**Finding the biaxial strain in the (001) plane that gives SnPb3Te3S (P4/mmm) a chosen density**

At which biaxial strain in the (001) plane does the density of SnPb3Te3S (P4/mmm) reach 7.181 g/cm³, within 0.010 g/cm³? Calculations with SevenNet-l3i5 in SevenNet answer this. Calculations are available only at the following settings: -0.5, 0, +0.5 and +1 %.

Our starting point is 0 %, which gives 7.310 g/cm³.
The value so far is too high. Since stretching a crystal usually lowers its density, the next setting should lie on the side this indicates, so we try +0.5 %. It gives 7.244 g/cm³.
From a straight line through the two most recent results, the target lies at about +0.98 %. So the next run is at +1 %, the nearest available setting. It gives 7.179 g/cm³.
This lies close enough to the target, and we stop here.